Among 11 sheets that contain selenium, we look for a minimum direct gap of 0.79 eV within 0.03 eV, calculating one candidate after another with LDA in VASP 6.6.1. For each candidate, the mean nearest-neighbour distance is known from earlier calculations and is shown below.

| candidate | form | mean nearest-neighbour distance (Å) |
|---|---|---|
| GeSb2Te3Se | single layer | 2.88 |
| BiSbTeSe2 | single layer | 2.85 |
| PbSe | turned 180°, Pb over Pb | 2.79 |
| Ga2TeSe | 2 layers | 2.47 |
| ZrHf2Se3S3 | single layer | 2.55 |
| W2Se3S | single layer | 2.45 |
| Bi2Te2Se | turned 180°, Te over Te | 3.00 |
| Sn3TeSeS4 | single layer | 2.60 |
| WMoTe3Se | single layer | 2.60 |
| InGeBiSe4 | single layer | 2.72 |
| Zr2PtSe6 | single layer | 2.56 |

In earlier results for sheets that contain selenium, the mean nearest-neighbour distance and the minimum direct gap mostly moved in opposite directions, with a larger mean nearest-neighbour distance matching a smaller minimum direct gap. This informs which candidate comes next.

We begin with Zr2PtSe6, which gives 0.90 eV. The result exceeds the target. We move to a larger mean nearest-neighbour distance and take Sn3TeSeS4 (2.60 Å), which yields 1.20 eV. Against the rule of thumb, Sn3TeSeS4 took the value further from the target. The mean nearest-neighbour distance alone does not decide the outcome, and we go on. Since the value is above the target, we turn to PbSe, with a larger mean nearest-neighbour distance of 2.79 Å. It returns 0.79 eV. This is within the tolerance, so this crystal is the one sought.